## Finding the biaxial strain in the (100) plane that gives Mg2ZnO3 (I4/mmm) the wanted band gap

Which biaxial strain in the (100) plane gives Mg2ZnO3 (I4/mmm) a band gap of 2.373 eV, within 0.010 eV? Calculations with PBEsol in VASP settle this. The workflow accepts only -1, -0.5, 0, +0.5 and +1 % as settings, so the answer has to come from this list.

We start at 0 % and get 2.328 eV. The result falls short, and a single run does not tell us which way to move. A run at -1 % gives 2.426 eV. Fitting a straight line to the last two runs puts the target near -0.46 %. We take -0.5 %, the closest setting, which yields 2.377 eV. That is within the tolerance, so no further runs are needed.